A series of PBE calculations with CP2K 2026.2 was used to identify the share of O replaced by Cl at which the density of states near the Fermi level of ReWO6 (P4/mmm) comes to 0.402 states/eV per atom, within 0.010 states/eV per atom. Prior to these calculations, the geometries were relaxed with PBEsol. Calculations are available only at the following settings: 0, 4.17, 8.33 and 16.67 %.

The first setting, 0 %, gives a value of 0.171 states/eV per atom.

The first run used the extreme setting and returned a value that was too low. This left settings on a single side of it, of which 8.33 % was tried next. The result was 0.236 states/eV per atom.

Since the last step was in the correct direction but insufficient, we continued to 16.67 %, which gives 0.405 states/eV per atom.

The result is within the tolerance, so no further runs were required.

The following table gathers the runs described above, arranged in the order in which they were made.

```
share replaced (%),DOS within 0.4 eV of the Fermi level (states/eV per atom)
0,0.171
8.33,0.236
16.67,0.405
```